The aim is to find the biaxial strain in the (010) plane at which the density of Sb2Se3 (Pnma) reaches 6.261 g/cm³, within 0.010 g/cm³. This is determined with SevenNet-0+D3(BJ) calculations in SevenNet. Runs are available at -3, -2, -1 and 0 % and at no intermediate or further settings.

Starting at 0 %, the calculated value is 6.122 g/cm³.

So far the result is too low. From physics, stretching a crystal usually lowers its density. Accordingly, −2 % was run next, and it gave 6.260 g/cm³. This meets the target within the tolerance. The search stops here, with two runs made in total.